## Searching crystals that contain silicon for a given band gap

Which of these 10 crystals that contain silicon has a band gap of 1.53 eV, within 0.20 eV? Each candidate is calculated in turn, with PBE+D3(BJ) in GPAW. Structures: relaxed first with r2SCAN, a separate method.

For each candidate the mean atomic mass is available in advance:

```
candidate     structure  mean atomic mass (u)
ZnSiO3               Cm                  28.3
SiO2             P6_222                  20.0
MgSiO3               Cm                  20.1
MgSiO3              R3c                  20.1
Si2GeSnPbC3          Pm                  61.3
Si3Ge3SnC          Amm2                  54.1
Si4GeC3            Amm2                  27.6
Mg2ZnSi2GeP6         Cm                  35.7
ZnCdSi2O6            R3                  33.0
SrIn2Si2         I4/mmm                  74.7
```

Earlier data on crystals that contain silicon help here. Those with a higher mean atomic mass tend to have a smaller band gap. So the mean atomic mass points to the next candidate.

The search begins with Si3Ge3SnC, whose band gap is 0.00 eV. The last result is too low. So a crystal with a lower mean atomic mass is next: Mg2ZnSi2GeP6, with 35.7 u. It gives 0.00 eV. Too low. Next comes a crystal with a lower mean atomic mass, MgSiO3 (Cm) (20.1 u). Result: 1.56 eV. The result is within the tolerance. The search ends with this crystal.